Using PBE+D3 in CP2K 2026.2, I compute the density of one candidate after another among 11 crystals that contain zinc until one is at 6.7 g/cm³ to within 0.1 g/cm³.

Known beforehand for all candidates: the mean atomic mass, as follows.

| candidate | mean atomic mass (u) |
|---|---|
| MgZn3HgTe5 (R3m) | 106 |
| ZnIn2Te4 (I-4) | 115 |
| ZnCd5Se6 (P-3m1) | 92 |
| MgZnF4 (Cmmm) | 28 |
| ZnHgTeSe (R3m) | 118 |
| Zn4Te2SeS (Amm2) | 78 |
| Zn3SeS2 (P3m1) | 57 |
| ZnCdSn2O4 (I4mm) | 60 |
| La6ZnSnC2 (P4/mmm) | 104 |
| Zn4Se3S (Cc) | 66 |
| Zn3CdHg2O6 (Cm) | 67 |

Earlier results for crystals that contain zinc show that those with a higher mean atomic mass mostly have a higher density. I use this to choose the next candidate.

For Zn4Se3S, the first candidate, the result is 5.0 g/cm³. Below target. Next candidate: MgZn3HgTe5, mean atomic mass 106 u, which is higher. It gives 5.6 g/cm³. Too low. I moved to ZnHgTeSe, whose mean atomic mass is higher (118 u), and got 6.8 g/cm³. That matches 6.7 g/cm³ within tolerance, so I have my crystal.